**Screening crystals of space group R-3m for a target density**

We searched among 14 crystals of space group R-3m for one with a density of 9.652 g/cm³, within 0.300 g/cm³, calculating the density with r2SCAN in GPAW 26.7.0 for one candidate at a time.

As a guide to the search, the table below lists the mean atomic mass of each candidate, which is already known.

```
candidate  mean atomic mass (u)
TlAsS2                     85.9
NaSbN2                     43.2
K2MgC2O6                   20.2
TlBiSe2                   142.8
Zn2PBr                     60.4
MgSe2                      60.7
NaAuBr2                    94.9
PtRu                      148.1
K2Pb3P                    121.8
ReB3                       54.7
CuSbF4                     43.5
CaGa2                      59.8
Hf8C5                     114.5
Pd3Pb2Se2                 127.4
```

The choice of candidates was guided by earlier results for crystals of space group R-3m, in which a higher mean atomic mass mostly goes together with a higher density. The search started with NaSbN2, whose density comes out as 5.776 g/cm³. The value falls short of the target, and we therefore selected TlAsS2, whose mean atomic mass of 85.9 u is higher. Its calculation gives 6.239 g/cm³. As the value lies below the target, the search continued with K2Pb3P, which has a higher mean atomic mass of 121.8 u and gives 6.484 g/cm³. This is below the target, so we turned to a crystal with a higher mean atomic mass, namely PtRu (148.1 u), which gives 17.005 g/cm³. A straight line through the last two results puts the target at a mean atomic mass of about 129.7 u. Of those left, Pd3Pb2Se2 comes nearest (127.4 u), and it gives 9.710 g/cm³. This candidate is accordingly the crystal in question, which brought the search to an end.